We look among 9 crystals that contain rhodium for one with a mean nearest-neighbour distance of 2.7335 Å, within 0.0020 Å. The candidates are calculated one after the other with GFN1-xTB, using tblite 0.8.0.

The table below gives the mean atomic mass of each candidate, which is known in advance.

| candidate | structure | mean atomic mass (u) |
|---|---|---|
| Rh7Sn | Fm-3m | 104.9 |
| RhRu7 | P-6m2 | 101.3 |
| Rh7W | Fm-3m | 113.0 |
| TiRh7 | Fm-3m | 96.0 |
| AlRh7 | Fm-3m | 93.4 |
| Co3RhSi4 | R3 | 49.0 |
| RhRu11 | Pmm2 | 101.2 |
| RhRu7 | Amm2 | 101.3 |
| RhRu9 | P-6m2 | 101.3 |

Earlier results for crystals that contain rhodium show that those with a higher mean atomic mass mostly have a larger mean nearest-neighbour distance. This guides the choice of the next candidate.

The search begins with Co3RhSi4, for which the calculation gives 2.4010 Å. Since the value falls short of the target, the next candidate should have a higher mean atomic mass. This is Rh7W, at 113.0 u, which yields 2.7321 Å. This crystal is therefore the one we were looking for, and no further candidates need checking.